Finding the biaxial strain in the (010) plane that gives ScInCu2O4 (C2/m) a set minimum direct gap

Task: find the biaxial strain in the (010) plane at which the minimum direct gap of ScInCu2O4 (C2/m) reaches 3.334 eV within 0.009 eV, using PBE0 calculations in VASP. Structures: relaxed with r2SCAN before these calculations. Only the settings 0, +1, +2 and +3 % are available for runs.

First, at 0 %, the result is 3.460 eV. Since the first run, at an end setting, already gave a value that is too high, only one side is left. Next: +2 %, giving 3.333 eV. This matches 3.334 eV within the tolerance. The search ends after two runs. By interpolation, exactly 3.334 eV corresponds to about +1.98 %.